Matching a target band gap within crystals that contain gallium

Which of 8 crystals that contain gallium has a band gap of 0.93 eV, within 0.20 eV? I calculate the band gap one candidate at a time with HSE06 in VASP. Earlier calculations give the formation energy of each candidate:

```
candidate      structure  formation energy (eV/atom)
Al8Ga2SbAs5P4         C2                       -0.58
Al3Ga2InAs6         P3m1                       -0.51
Ga2Cu2Te3S            Pc                       -0.46
Ta3NbGa4O16           C2                       -2.54
Ga2TeSe2              P1                       -0.60
LiGaHg2Te4           I-4                       -0.51
AlGaO3               R3c                       -2.57
GaHgSbTe             R3m                       -0.25
```

Among crystals that contain gallium, a higher formation energy has mostly gone with a smaller band gap in earlier results. This guides which candidate I try next.

First, Ga2TeSe2: 2.05 eV. That is too high, so I turn to a crystal with a higher formation energy: GaHgSbTe, at -0.25 eV/atom. It gives 0.19 eV. A linear estimate places the target at about -0.39 eV/atom in formation energy. Among the remaining crystals, Ga2Cu2Te3S (-0.46 eV/atom) is nearest. Its result is 1.03 eV. This crystal fits the requirement. Search complete.